The target is a volume per atom of 25.746 Å³, with a tolerance of 0.700 Å³, and the candidates are 15 crystals of four elements. Their volume per atom is calculated one by one with PBE in the unnamed code. The following table gives the mean atomic mass of each candidate, which is known beforehand.

```json
[
  {"candidate": "TaAu3PtIr2 (P4mm)", "mean atomic mass (u)": 193.05},
  {"candidate": "Ti2BeAlB (P3m1)", "mean atomic mass (u)": 28.51},
  {"candidate": "ScIn3SbP (P4/mmm)", "mean atomic mass (u)": 90.36},
  {"candidate": "ScAl2Sb2As (Cmmm)", "mean atomic mass (u)": 69.56},
  {"candidate": "Ta10NbAl4W (P1)", "mean atomic mass (u)": 137.14},
  {"candidate": "InGaZnO4 (R3m)", "mean atomic mass (u)": 44.85},
  {"candidate": "ZrAl3B3N (P-62m)", "mean atomic mass (u)": 27.33},
  {"candidate": "Na3YbGeSe (P4mm)", "mean atomic mass (u)": 65.60},
  {"candidate": "HfIn4SiO6 (P1)", "mean atomic mass (u)": 63.49},
  {"candidate": "HfSnTeS3 (P-6m2)", "mean atomic mass (u)": 86.83},
  {"candidate": "AlIn3Sb2N2 (P-6m2)", "mean atomic mass (u)": 80.37},
  {"candidate": "Sr2CuSO2 (P4/mmm)", "mean atomic mass (u)": 50.47},
  {"candidate": "HfIn4SiO6 (Cm)", "mean atomic mass (u)": 63.49},
  {"candidate": "InCdS2O (P4/mmm)", "mean atomic mass (u)": 61.47},
  {"candidate": "ScInSbP3 (P-6m2)", "mean atomic mass (u)": 62.41}
]
```

For crystals of four elements, it is known from earlier results that the mean atomic mass and the volume per atom mostly rise together: those with a higher mean atomic mass tend to have a larger volume per atom. This served as a guide in choosing.

As a starting point, HfIn4SiO6 (Cm) is calculated, giving a volume per atom of 18.945 Å³. The value falls short of the target, and the search therefore moves to a higher mean atomic mass. For ScIn3SbP, with a mean atomic mass of 90.36 u, the result is 30.772 Å³. By a linear estimate from the last two runs, the target lies at a mean atomic mass of about 78.94 u. The calculation for the nearest remaining candidate, AlIn3Sb2N2 with 80.37 u, gives 26.651 Å³. A linear estimate from the two most recent results places the target near a mean atomic mass of 78.18 u. Among the crystals left, ScAl2Sb2As, with 69.56 u, is closest and yields 25.451 Å³. This crystal is therefore the one that was sought, found after four runs.